# Choosing the strain along [001] under uniaxial stress for a desired volume per atom in ZrHfSe4 (I-4m2)

The aim of this search is to find the strain along [001] under uniaxial stress at which the volume per atom of ZrHfSe4 (I-4m2) reaches 25.9 Å³, within 0.1 Å³. The question is answered with PET-OMat-S+D3(BJ) calculations in UPET. For this question, the available settings are -3, -1.5, 0, +1.5 and +3 %. Runs at any setting in between cannot be made.

At -3 %, the first run gives a value of 24.6 Å³. So far the value is too low. Since stretching a crystal usually gives it more volume, the next setting should lie on the side that corrects this, and 0 % was chosen. It gave 25.2 Å³.

By a linear estimate from the two most recent runs, the target lies at about +3.5 %. The calculation at the nearest available setting, +3 %, gives 25.9 Å³. The value now agrees with the target of 25.9 Å³ within the tolerance, and the search is complete after three runs.